## Finding the biaxial strain in the (100) plane at which Fe2CoNi2Pt5 (P4mm) reaches a set volume per atom

Question: at which biaxial strain in the (100) plane does the volume per atom of Fe2CoNi2Pt5 (P4mm) reach 13.837 Å³, within 0.020 Å³? I answer it with PBE calculations in VASP. The settings available to me are -1, -0.5, 0, +0.5 and +1 %, and no others.

Starting point: 0 %, giving 13.652 Å³.
The value so far is too low. Since stretching a crystal usually gives it more volume, I moved to +1 %, which gives 13.839 Å³.
Done: +1 % gives 13.839 Å³, close enough to 13.837 Å³. Total: two runs.
From interpolation between the runs, 13.837 Å³ itself would fall at about +0.989 %.